We look for a crystal among 12 crystals of space group P3m1 whose minimum direct gap is 1.35 eV, to within 0.08 eV. Candidates are calculated one by one with LDA in ABINIT. The formation energy of each candidate is known from earlier calculations and is listed below.

```
candidate  formation energy (eV/atom)
SnSeS                           −0.40
LiBS2                           −0.66
InAlN2                          −0.88
YGa5N6                          −0.88
MgCdSe2                         −0.89
Ga5InN6                         −0.68
ScGa5N6                         −0.98
Pb3TeSeS                        −0.49
YScInN3                         −1.46
Mg3ZnO4                         −2.60
MgZnSe2                         −0.93
GaInAsP                         −0.26
```

Among crystals of space group P3m1, a higher formation energy has mostly gone with a smaller minimum direct gap in earlier results. We use this to pick the next candidate.

For the first candidate, ScGa5N6, the minimum direct gap comes out as 2.30 eV. Since the result exceeds the target, the next choice is GaInAsP, whose formation energy of −0.26 eV/atom is higher. It yields 0.28 eV. A straight line through the last two results puts the target at a formation energy of about −0.64 eV/atom. Of the remaining candidates, LiBS2 comes nearest (−0.66 eV/atom), and it gives 1.30 eV. So this is the crystal that was looked for, and no further candidates need to be checked.